Using VASP with PBEsol, I searched for the share of P replaced by Sb at which the entropy at 298 K of InP (zinc blende) comes to 32 J/(K·mol of atoms), within 1 J/(K·mol of atoms). The settings we could run are 0, 25, 50, 75 and 100 %. Nothing in between was computed.

Starting point 50 %, result 39 J/(K·mol of atoms). Above target. To see which way to go, the next run is at 25 %, with 36 J/(K·mol of atoms). The value is closer but not there yet, so 0 % is next. It gives 32 J/(K·mol of atoms). Good enough. The search ends here, after three runs in total.